Looking through films with (110) faces that contain nitrogen for a given ionisation energy

So here's the problem: of 13 films with (110) faces that contain nitrogen, which one has an ionisation energy of 7.5 eV, to within 0.1 eV? We'll compute the ionisation energy one candidate at a time, with HSE06 in VASP 6.6.1. The structures weren't relaxed again. They had been relaxed with PBEsol before. From earlier calculations, we already know the band gap of each candidate:

```
candidate,crystal structure,film,band gap (eV)
ScAlN2(110),P4/mmm,12.9 Å,2.363
BN(110),–,"8 Å, B at the surface",3.860
InAlN2(110),I-42d,5.0 Å,1.815
AlN(110),–,"11 Å, Al at the surface",3.847
YAl2N3(110),Cmc2_1,15.0 Å,3.010
InN(110),zinc blende,7.1 Å,1.378
CdCN2(110),I-42d,6.9 Å,3.819
Sc2AlGaN4(110),P4/mmm,10.8 Å,1.532
Al5B2N7(110),–,"11 Å, B at the surface",2.483
ScInN2(110),P4/mmm,11.4 Å,0.912
Ca2ZnN2(110),I4/mmm,10.0 Å,1.873
GaN(110),–,"8 Å, Ga at the surface",0.242
YScN2(110),P4/mmm,4.7 Å,1.412
```

So for films with (110) faces that contain nitrogen, the earlier results suggest a rule: when the band gap is larger, the ionisation energy is mostly higher too. We use that to pick candidates.

The first candidate is ScInN2(110), which gives 4.2 eV. Too low. We go to a larger band gap and take CdCN2(110), whose band gap is 3.819 eV. That gives 6.7 eV. Since that's too low, we look for a larger band gap. For BN(110) the band gap is 3.860 eV, and the result is 7.5 eV. That meets the target of 7.5 eV within the tolerance, so this crystal is the answer. The search took three runs.